The question is which strain along [1-100] under uniaxial stress brings the volume per atom of Al2PN (P3m1) to 15.172 Å³, within 0.020 Å³. Calculations with PBE in Quantum ESPRESSO answer it. Runs are possible only at -2.4, -1.2, 0, +1.2 and +2.4 %.

The search starts at 0 %. The result is 15.272 Å³. The value so far is too high. It is known that stretching a crystal usually gives it more volume. This points to −2.4 %. The run there gave 15.103 Å³. A straight line through the last two runs reaches the target near −1.4 %. The nearest available setting is −1.2 %. It gives 15.177 Å³. This is within the tolerance. The search ends.